**Locating the share of Te replaced by Se at which Cd2Pb3Te5 (C2/m) attains a given lattice parameter a**

The aim here is to find the share of Te replaced by Se for which Cd2Pb3Te5 (C2/m) has a lattice parameter a of 14.0679 Å, within 0.0400 Å, using r2SCAN calculations in VASP. Runs are limited to 0, 20, 60, 80 and 100 %, and no intermediate settings are available.

At 60 %, the starting point, the result is 13.6080 Å. This is too low, and a single run does not show which way to go, so a second run is made at 80 %. It gives 13.4062 Å.

The last two results define a straight line that meets the target at about 14 %. At 20 %, the nearest setting available, the value is 13.9418 Å. A linear estimate from the last two results places the target near 6 %. We therefore run at 0 %, the closest available setting, and obtain 14.0650 Å. This agrees with the target of 14.0679 Å within the tolerance, and the search ends after four runs.

The following table collects all of these runs in the sequence in which they were performed.

| share replaced (%) | a (Å) |
|---|---|
| 60 | 13.6080 |
| 80 | 13.4062 |
| 20 | 13.9418 |
| 0 | 14.0650 |